# The mean nearest-neighbour distance of crystals that contain lutetium and how to select by it

The task is to pick from 11 crystals that contain lutetium the one whose mean nearest-neighbour distance comes within 0.04 Å of 2.93 Å. Calculations with PET-OMAD-S in UPET are run for one candidate at a time. Before any calculation, the mean atomic mass of all candidates is known. It is listed below.

```json
[
  {"candidate": "Lu2Zn3In3", "structure": "Pmm2", "mean atomic mass (u)": 111},
  {"candidate": "LuF3", "structure": "ReO3 type", "mean atomic mass (u)": 58},
  {"candidate": "LuRh3B", "structure": "Pm-3m", "mean atomic mass (u)": 99},
  {"candidate": "Lu2Mg9Sc", "structure": "P-3m1", "mean atomic mass (u)": 51},
  {"candidate": "LuMgAlC2", "structure": "P-4m2", "mean atomic mass (u)": 50},
  {"candidate": "Lu2Zn17", "structure": "R-3m", "mean atomic mass (u)": 77},
  {"candidate": "LiLu2Pt", "structure": "Heusler", "mean atomic mass (u)": 138},
  {"candidate": "Lu3TiN4", "structure": "Pm-3m", "mean atomic mass (u)": 79},
  {"candidate": "LuSe", "structure": "wurtzite", "mean atomic mass (u)": 127},
  {"candidate": "LuScIn2N4", "structure": "Cm", "mean atomic mass (u)": 63},
  {"candidate": "LuTl3", "structure": "Cu3Au type", "mean atomic mass (u)": 197}
]
```

Earlier results give a useful hint here. For crystals that contain lutetium, a higher mean atomic mass mostly goes together with a larger mean nearest-neighbour distance, so we can use the mean atomic mass of each candidate to guide the choice.

First we calculate LuSe and obtain a mean nearest-neighbour distance of 2.68 Å. That falls short, so we pick a candidate with a higher mean atomic mass, namely LiLu2Pt (138 u), which yields 2.95 Å. This is the crystal we were looking for, and it took two runs to find it.